Which of 10 crystals that contain selenium has a band gap of 2.8 eV, within 0.1 eV? We calculate the band gap one candidate at a time with HSE06 in VASP. Before the calculations, each crystal structure was relaxed with r2SCAN. The table lists each candidate with its known mean atomic mass.

| candidate | structure | mean atomic mass (u) |
|---|---|---|
| Ge6Te2Se3S | C2/m | 80 |
| ZrZnCu2Se4 | Aem2 | 75 |
| Ag4TeSe3S2 | Cm | 86 |
| ZnPbSe2 | P4/mmm | 108 |
| CdWSe4 | Pnc2 | 102 |
| FeAsSe | P2_1/c | 70 |
| La2HSeSF | P3m1 | 68 |
| Hg3Pb3Se4S2 | P4mm | 134 |
| InAgSe2 | I-42d | 95 |
| Cd3HgTe2Se2 | P3m1 | 119 |

Prior data on crystals that contain selenium link a higher mean atomic mass with a smaller band gap in most cases. This relation directs the search.

Starting with Cd3HgTe2Se2, we obtain a band gap of 0.6 eV. Since the value lies below the target, we choose La2HSeSF, a crystal with a lower mean atomic mass (68 u). It returns 2.8 eV. This crystal meets the target of 2.8 eV within the tolerance, so the search stops here.